# Choosing the biaxial strain in the (100) plane that gives Zr2Ni (I4/mcm) a target volume per atom

The volume per atom of Zr2Ni (I4/mcm) is to be brought to 17.502 Å³, within 0.030 Å³, by choosing the biaxial strain in the (100) plane. Calculations use PBEsol in VASP. Only the settings -1.5, 0, +1.5 and +3 % are available for calculation.

A first calculation at +1.5 % gives 17.896 Å³. The last result was too high. The relevant physical fact is that stretching a crystal usually gives it more volume. Accordingly, 0 % was chosen next. This run gave 17.696 Å³. Drawing a straight line through the last two runs gives about −1.5 %. At −1.5 %, the nearest available setting, the result is 17.502 Å³. The target is met within the tolerance. The search ends with this run.